A target substitution energy among lead-doped crystals

Among 12 lead-doped crystals, the aim is to find a crystal with a substitution energy of 0.9 eV, within 0.2 eV. Each candidate is calculated in turn, using PBE in the unnamed code. As a starting point, the workflow draws on earlier calculations of the distance to the site's neighbours, listed here for every candidate.

| candidate | crystal structure | defect | mean distance to neighbours (Å) |
|---|---|---|---|
| ScInO3 | R3c | Pb-doped, cell of 40 atoms | 2.3744 |
| AlGaB4N6 | Cm | Pb-doped, cell of 72 atoms | 2.1109 |
| Tl6BiSb5 | P-4m2 | Pb-doped, cell of 24 atoms | 3.0001 |
| Sc6In2CN | Fm-3m | Pb-doped, cell of 40 atoms | 3.2110 |
| InAlN2 | I-42d | Pb-doped, cell of 32 atoms | 2.3009 |
| GaP | wurtzite | Pb-doped, cell of 36 atoms | 2.6699 |
| ZrTiInN | P-6m2 | Pb-doped, cell of 32 atoms | 3.1105 |
| Ni2CuSn | Amm2 | Pb-doped, cell of 32 atoms | 2.7303 |
| Li5Al4 | C2/m | Pb-doped, cell of 72 atoms | 3.0207 |
| InCuO2 | R-3m | Pb-doped, cell of 28 atoms | 2.4109 |
| GaInSbAs | Pmm2 | Pb-doped, cell of 32 atoms | 2.8998 |
| GaN | zinc blende | Pb-doped, cell of 54 atoms | 2.2116 |

The choice is guided by earlier results for lead-doped crystals, where the substitution energy is mostly lower when the distance to the site's neighbours is larger. The first candidate is Pb-doped Sc6In2CN, whose substitution energy comes out as 0.1 eV. With the last result too low, Pb-doped ZrTiInN is chosen next for its smaller distance to the site's neighbours of 3.1105 Å. Its calculation gives 0.6 eV. From the last two points, a linear estimate suggests a distance to the site's neighbours of roughly 3.0502 Å. The candidate nearest to this is Pb-doped Li5Al4, with 3.0207 Å, and its result is 0.1 eV. Contrary to the rule of thumb, Pb-doped Li5Al4 lands further from the target, so the distance to the site's neighbours cannot be the only factor. The search goes on. Since the result lies below the target, a crystal with a smaller distance to the site's neighbours is taken next: Pb-doped GaInSbAs, at 2.8998 Å, which gives 0.9 eV. With this value the crystal meets the requirement, and no further candidates need to be calculated.